We seek the biaxial strain in the (0001) plane at which Co2NiCu2 (R3m) has a volume per atom of 11.258 Å³, within 0.010 Å³. The calculations use MACE-MPA-0 in MACE. The available settings are -1.5, -1, -0.5 and 0 %. No others can be used.

The search begins at 0 %. This gives 11.336 Å³.

The value so far is too high. We know that stretching a crystal usually gives it more volume. The next setting is therefore -0.5 %. It gives 11.256 Å³.

This is close enough. The search is complete after two runs.